Using PET-OMat-S in UPET, we calculate the Young's modulus of 10 crystals that contain aluminium one after the other until one of them comes within 6.00 GPa of 76.58 GPa. The table below gives the formation energy for each candidate, taken from earlier calculations.

| candidate | structure | formation energy (eV/atom) |
|---|---|---|
| Al4Co4NiRu | P4/mmm | -0.4315 |
| Al4Ni3Cu | P4/mmm | -0.5525 |
| Al3Ga3Sb4As2 | Pmm2 | -0.2064 |
| CsKNaAlH6 | F-43m | -0.2503 |
| BaAl9FeNi | P-6m2 | -0.3717 |
| LaCeAl2Sn2 | P-6m2 | -0.5196 |
| Al4CoNi2Rh | Imma | -0.7155 |
| AlGa3InAs5 | R3m | -0.3245 |
| Al3NiCuRu | P3m1 | -0.5099 |
| Al4RhIr3 | Im-3m | -0.9887 |

In crystals that contain aluminium, as earlier results show, the Young's modulus mostly decreases as the formation energy becomes higher. This served as our guide in the search. The first candidate is Al3NiCuRu, and its Young's modulus comes out as 88.40 GPa. The result is above the target. We therefore pick BaAl9FeNi, whose formation energy is higher at -0.3717 eV/atom, and obtain 138.79 GPa. The result for BaAl9FeNi moved away from the target, against the rule of thumb, so the formation energy is not all that counts. We continue the search. To bring the value down, we take Al3Ga3Sb4As2, which has a higher formation energy (-0.2064 eV/atom). This gives 77.99 GPa. This crystal is the one the search was after. Finding it took three runs in total.